**Finding the biaxial strain in the (0001) plane at which ZrTaCN (P3m1) reaches a given density**

To find the biaxial strain in the (0001) plane that gives ZrTaCN (P3m1) a density of 10.66 g/cm³ within 0.01 g/cm³, I ran PBE calculations in VASP 6.6.1. We can only run the calculations at -1.5, -1, -0.5 and 0 %.

Run one, at -1 %: 10.74 g/cm³.
The value so far is too high. Since stretching a crystal usually lowers its density, the next run was 0 %, which gave 10.58 g/cm³.
The last two runs give a linear estimate of about -0.50 %. The next run is at -0.5 %, the nearest setting, and gives 10.66 g/cm³.
This lies within the tolerance of the target, which ends the search.